**Which of the crystals of three elements has the wanted minimum direct gap**

Which of 12 crystals of three elements has a minimum direct gap of 5.89 eV, within 0.20 eV? We calculate the minimum direct gap one candidate at a time with HISS in the unnamed code. The calculations start from structures already relaxed with HSE06.

For each candidate, the mean atomic mass is already known:

```
candidate  structure  mean atomic mass (u)
Ag2SiSe3      Cmc2_1                 80.12
Ag3AsS4       Pmn2_1                 65.85
SrGeF6         Fm-3m                 34.28
Ba2HfSe4      I4/mmm                109.86
SnPb6Se7        R-3m                136.76
ZnCN2          I-42d                 26.35
CdSn4Se5        I4/m                 98.21
MgZn2P2        P-3m1                 43.40
Zn3Hg2Se5       Imm2                 99.22
Mg2V2O7         C2/m                 23.86
AlAgO2      P6_3/mmc                 41.71
ZrZnN2          P3m1                 46.15
```

For crystals of three elements, earlier results link a higher mean atomic mass mostly to a smaller minimum direct gap. We pick candidates with this in mind.

1. First we compute ZrZnN2 and find a minimum direct gap of 4.62 eV.
2. That is too low, so we take a crystal with a lower mean atomic mass: ZnCN2, with 26.35 u. It gives 5.91 eV.

That matches the target 5.89 eV within the tolerance, and the search stops at this crystal after two runs.